### Finding a crystal with a given band gap among crystals that contain oxygen

Using PBE+D3(BJ) in Quantum ESPRESSO 7.5, I calculate the band gap of 8 crystals that contain oxygen one at a time until one reaches 1.8 eV within 0.1 eV. Before these calculations, I relaxed the crystal structures with LDA. The mean atomic mass of all candidates is known beforehand. It is given in the following table.

```
candidate  structure  mean atomic mass (u)
LiInO         P4/mmm                 45.92
LiLa4CuO8       Cmmm                 53.87
Si3SnO8         Cmmm                 27.58
LiLa4AuO8       Cmmm                 63.40
SnO2        I4_1/amd                 50.24
MgO        rock salt                 20.15
LiLa4AgO8       Cmmm                 57.03
Mg2ZnO3        P-3m1                 27.00
```

In earlier results for crystals that contain oxygen, the band gap mostly went down when the mean atomic mass went up. This guides the search.

My first run is for MgO, and the result is 5.1 eV. The result is above the target. Next is SnO2, with a higher mean atomic mass of 50.24 u, which gives 1.8 eV. With this crystal the search is complete after two runs.